## Finding the biaxial strain in the (0001) plane at which MgCdS2 (R3m) reaches a target in-plane stress

For MgCdS2 (R3m), which biaxial strain in the (0001) plane brings the in-plane stress to -1.04 GPa, within 0.20 GPa? We calculate it with PBE, using GPAW. Any run has to use one of -2, -1, +1 and +2 %. Settings in between are not available.

The first calculation is at +2 %, and it gives 1.92 GPa. We are too high at the moment. We know that more stretching needs more tensile stress. That points to +1 %, which gives 0.98 GPa. The linear estimate from the last two runs is about -1.1 %. The nearest setting we can use is -1 %: -1.01 GPa. The result matches -1.04 GPa within the tolerance, which ends the search after three runs.